## Finding the biaxial strain in the (001) plane for a set band gap in ZrHfO4 (P-4m2)

The task is to find the biaxial strain in the (001) plane that brings the band gap of ZrHfO4 (P-4m2) to 4.372 eV, within 0.020 eV. Each run uses rev-vdW-DF2 in Quantum ESPRESSO. The crystal structures come from an earlier relaxation with a different method, PBEsol. Only the settings -2, -1, 0, +1 and +2 % are available for this search.

The search begins at 0 %, which yields 4.298 eV. That falls short of the target. To learn which way to go, a second run at +1 % follows and returns 4.089 eV. The direction was wrong. The next run, at -2 % on the opposite side, gives 4.384 eV. The value falls within the tolerance of the target, which ends the search. Interpolation between the runs places exactly 4.372 eV at about -1.72 %.